Cu (fcc): adjusting strain along [111] under uniaxial stress to reach a given mean nearest-neighbour distance

The aim is to find the strain along [111] under uniaxial stress at which Cu (fcc) has a mean nearest-neighbour distance of 2.5090 Å to within 0.0009 Å, using PBEsol in Quantum ESPRESSO. Calculations can only be run at the following settings: 0, +1, +2 and +3 %.

We started at 0 %, which gives 2.5155 Å. Starting from an extreme setting gave a value above the target. That leaves only the settings on one side, and +2 % comes next, at 2.5025 Å. From the last two runs, a linear estimate gives roughly +1.0 %. The run at +1 %, the closest available, yields 2.5091 Å. This is close enough to 2.5090 Å, and the search ends after three runs.